## Finding a crystal with the wanted band gap among crystals that contain cadmium

We look for a crystal with a band gap of 0.59 eV, give or take 0.06 eV, among 13 crystals that contain cadmium. The band gap is computed for one candidate after another, with AM05 in VASP.

From earlier calculations, the formation energy is already known for every candidate:

```
candidate      structure  formation energy (eV/atom)
CdHgSbCl            P3m1                     -0.1886
Cd3Sn3B2C2         P-6m2                      0.9379
Cd4TeSe2S             Pm                     -0.5236
Cd5Se2S3           I-4m2                     -0.5772
Al4CdAs4Te           R3m                     -0.3447
Ga2CdSe4             I-4                     -0.6056
CdP2              Pna2_1                     -0.1283
Cd3Si3B2C2         P-6m2                      0.7369
CdSb2             Pna2_1                      0.0143
CdPbS2              R-3m                     -0.4641
Cd4TeSe3            Pmm2                     -0.5331
ZnCdCu4Ge2Se8       Amm2                     -0.3261
CdIrSi3             I4mm                     -0.1893
```

In earlier results for crystals that contain cadmium, the ones whose formation energy is higher mostly have a band gap that is smaller, so the formation energy is a useful guide here.

1. We start with Cd3Si3B2C2, which gives a band gap of 0.00 eV.
2. That is too low, so a crystal with a lower formation energy is next: CdSb2, whose formation energy is 0.0143 eV/atom. It gives 0.63 eV.

This crystal meets the requirement, which finishes the search after two runs.